At which pressure does the lattice parameter c of CoNi2Cu2 (R3m) come to 30.031 Å, give or take 0.030 Å? We answer this with PBEsol runs in the unnamed code. The available settings are limited to 0, 5, 10 and 15 GPa, and the answer must be sought among these.

The first run, at 5 GPa, gives 30.248 Å.

The value so far is too high. Since pressure usually shortens the lattice parameters, the next run uses 10 GPa, which gives 30.030 Å. Close enough to 30.031 Å, so we're done.